A scan over the pressure to reach a wanted lattice parameter a for Ba3Ti2SnO9 (Cmmm)

For Ba3Ti2SnO9 (Cmmm), we look for the pressure at which the lattice parameter a comes to 5.653 Å within 0.005 Å. All runs use PBE and are done in Quantum ESPRESSO. Runs can be done at 0, 2.5, 5 and 10 GPa, but not at any setting in between or beyond.

At 0 GPa, the first result is 5.761 Å.
So far the value is too high. Since pressure usually shortens the lattice parameters, the next setting to try is 5 GPa, which gives 5.703 Å.
A linear estimate from the last two runs points to about 9.3 GPa. We use 10 GPa, the nearest setting we can run, and obtain 5.653 Å.
This result is close enough, so no further runs are needed.